The question is at which pressure the longitudinal speed of sound of LiCl (rock salt) reaches 6.8 km/s, within 0.1 km/s. I answered it with PBEsol calculations in VASP. For this I'm restricted to runs at 0, 2.5, 5 and 7.5 GPa.

First I tried 0 GPa. That gives 5.6 km/s.

A run at one limit of the range gave a value that is too low. The search can only move inward from there. Next comes 5 GPa, with a result of 6.5 km/s.

Linearly, the last two runs point to about 6.7 GPa. I used 7.5 GPa, the nearest available setting, which comes out at 6.8 km/s.

That is within the tolerance, so I stopped there.